The aim is to identify, among 9 crystals that contain aluminium, one with a minimum direct gap of 0.75 eV within 0.09 eV, and to this end the candidates are calculated one at a time with r2SCAN+rVV10 in VASP. For each of the candidates, the mean nearest-neighbour distance is known from previous calculations, as summarised in the table that follows.

```
candidate   structure  mean nearest-neighbour distance (Å)
ScAlIn2N4          Cm                                 2.01
Al2In2AsP3         Pm                                 2.43
Al3B5N8          Amm2                                 1.51
Al2GaSbP2        P3m1                                 2.41
AlB3N4          P-6m2                                 1.56
AlP          wurtzite                                 2.36
Al2GaAs3         Imm2                                 2.45
AlIn2As3         P3m1                                 2.54
AlIn2P3          P3m1                                 2.45
```

Earlier results for crystals that contain aluminium show that those with a larger mean nearest-neighbour distance mostly have a smaller minimum direct gap, and this trend guides the choice of candidates. For the first candidate, ScAlIn2N4, the result is 1.81 eV. Because the value exceeds the target, Al2In2AsP3 is tried next, since its mean nearest-neighbour distance of 2.43 Å is larger. It returns 1.37 eV. Since this is too high, a crystal with a larger mean nearest-neighbour distance is taken next: AlIn2As3, with a mean nearest-neighbour distance of 2.54 Å, which gives 0.72 eV. It follows that this is the crystal being looked for, found after three runs.